We screen 9 crystals of two elements for a bulk modulus of 45.1 GPa, allowing 7.0 GPa, with sequential optB88-vdW calculations in CP2K.

Earlier calculations give the following values of volume per atom for the candidates.

| candidate | volume per atom (Å³) |
|---|---|
| ScPd3 (Cu3Au type) | 16.05 |
| Te2S (Fmmm) | 31.08 |
| RuSe2 (P6_3/mmc) | 21.23 |
| RuSi (CsCl type) | 12.85 |
| MoP (WC type) | 14.74 |
| ScPt (CsCl type) | 17.86 |
| Rb3Sr (Cu3Au type) | 78.46 |
| HfTe2 (CdI2 type) | 31.75 |
| NbZn3 (Cu3Au type) | 15.41 |

The choice of candidates follows a trend seen in earlier results for crystals of two elements. In these, a larger volume per atom usually comes with a lower bulk modulus.

We start with ScPt and obtain a bulk modulus of 143.3 GPa.

To bring the value down, we move to HfTe2, which has a larger volume per atom (31.75 Å³). Its result is 27.5 GPa.

From a straight line through the two most recent results, the target corresponds to a volume per atom of about 29.64 Å³. The closest remaining crystal is Te2S (31.08 Å³), with a result of 47.4 GPa.

The crystal thus meets the target of 45.1 GPa, and no further candidate is needed.